Screening crystals of space group R3 that contain oxygen for a target band gap

Task: among 15 crystals of space group R3 that contain oxygen, locate one whose band gap lies within 0.20 eV of 4.52 eV. Each candidate gets its own LDA calculation in GPAW 26.7.0. The structures come from an earlier relaxation with PBEsol, a different method from the one used here.

We already have the mean atomic mass of each candidate, listed here:

```json
[
  {"candidate": "LiHgAs3O6", "mean atomic mass (u)": 48.03},
  {"candidate": "Mg2HfSiO6", "mean atomic mass (u)": 35.12},
  {"candidate": "Mg2SiGeO6", "mean atomic mass (u)": 24.53},
  {"candidate": "KHgAs3O6", "mean atomic mass (u)": 50.95},
  {"candidate": "CsHgAs3O6", "mean atomic mass (u)": 59.48},
  {"candidate": "AlInO3", "mean atomic mass (u)": 37.96},
  {"candidate": "ScGaIn2O6", "mean atomic mass (u)": 44.03},
  {"candidate": "Li2TaNbO6", "mean atomic mass (u)": 38.37},
  {"candidate": "GaHgSn2O6", "mean atomic mass (u)": 60.37},
  {"candidate": "Lu3YO6", "mean atomic mass (u)": 70.98},
  {"candidate": "TiCu2SnO6", "mean atomic mass (u)": 38.97},
  {"candidate": "ScIn3O6", "mean atomic mass (u)": 48.54},
  {"candidate": "Fe2RuBiO6", "mean atomic mass (u)": 51.77},
  {"candidate": "LuScAlInO6", "mean atomic mass (u)": 45.77},
  {"candidate": "NaLiTaNbO6", "mean atomic mass (u)": 39.98}
]
```

The choice follows a trend from earlier results: in crystals of space group R3 that contain oxygen, the mean atomic mass and band gap mostly move in opposite directions, so a higher mean atomic mass points to a smaller band gap.

1. We begin the search at ScGaIn2O6, which yields 2.35 eV.
2. Below target, so a lower mean atomic mass is next: Mg2SiGeO6 (24.53 u) gives 4.63 eV.

That matches 4.52 eV, and the search ends with this crystal after two runs.